You wanted to know at which strain along [100] under uniaxial stress Ni4Si3Ge (Pm) has a mean nearest-neighbour distance of 2.288 Å, to within 0.001 Å. I ran PBEsol in VASP 6.6.1 at several settings to find out. Runs are possible at 0, +1, +2 and +3 % and at no setting in between.

The run at 0 % came first, with 2.280 Å.

With the current value too low, and given that stretching a crystal usually moves its atoms apart, the sensible next step was +2 %. It produced 2.288 Å.

With that, the target of 2.288 Å is met within the tolerance, and the search is done.